**Which of the crystals with the rock-salt structure has the wanted maximum zone-centre phonon frequency without LO shift?**

The search covers 17 crystals with the rock-salt structure, looking for a maximum zone-centre phonon frequency without LO shift of 113.44 cm⁻¹ within 10.00 cm⁻¹. I calculated the maximum zone-centre phonon frequency without LO shift for one candidate at a time, with PBE in GPAW. Earlier calculations give the bulk modulus for every candidate, listed here:

| candidate | bulk modulus (GPa) |
|---|---|
| LaTe | 55 |
| LaSb | 53 |
| YSb | 61 |
| CaS | 57 |
| MnS | 54 |
| ZrC | 224 |
| ZrAs | 119 |
| VN | 314 |
| SrS | 49 |
| ScAs | 86 |
| InTe | 41 |
| SiC | 243 |
| LaS | 81 |
| BaSe | 36 |
| InSe | 51 |
| MoC | 335 |
| ZnTe | 55 |

A helpful pattern from earlier work on crystals with the rock-salt structure is that those with a higher bulk modulus mostly have a higher maximum zone-centre phonon frequency without LO shift. We can use that to decide which candidate to try.

1. Starting with MnS, the calculated maximum zone-centre phonon frequency without LO shift is 232.63 cm⁻¹.
2. This is more than the target, which points toward a lower bulk modulus. BaSe, with 36 GPa, gives 100.47 cm⁻¹.
3. The last two results, joined by a straight line, reach the target at a bulk modulus near 38 GPa. InTe is the nearest remaining candidate, at 41 GPa, and comes out at 77.47 cm⁻¹.
4. Against expectation, the result for InTe is further from the target. The bulk modulus is evidently not the whole story, so the search continues. Since the value falls short, the next candidate is LaSb, whose bulk modulus of 53 GPa is higher. The result is 117.56 cm⁻¹.

This is close enough to the target of 113.44 cm⁻¹, so the search ends here, after four runs.